**Exercise: the biaxial strain in the (001) plane that gives SiGe (I-4m2) a chosen volume per atom**

At what biaxial strain in the (001) plane is the volume per atom of SiGe (I-4m2) equal to 21.264 Å³, within 0.030 Å³? We answer with PBEsol runs in GPAW 26.7.0. Runs are possible only at -2.4, -1.6, -0.8 and 0 %.

At 0 %, the first run gives 21.454 Å³. The value is too high. We know that stretching a crystal usually gives it more volume, so −1.6 % is the setting to try, and it yields 21.034 Å³. Drawing a straight line through the last two points puts the target near −0.72 %. We run the nearest setting, −0.8 %, and get 21.245 Å³. Close enough to 21.264 Å³, within the tolerance. Done.